We want to know the strain along [1-100] under uniaxial stress at which Y2ScGaN4 (R-3m) has a volume per atom of 12.29 Å³, to within 0.01 Å³. The runs below were done with SevenNet-0+D3(BJ) in SevenNet. Keep in mind that runs exist for -4.5, -3, -1.5 and 0 % only.

We start at 0 %, which gives 12.39 Å³.

At this point the result is too high. It is known that stretching a crystal usually gives it more volume. The search therefore continues with -3 %, and the value becomes 12.29 Å³. This is within the tolerance, so the search stops here.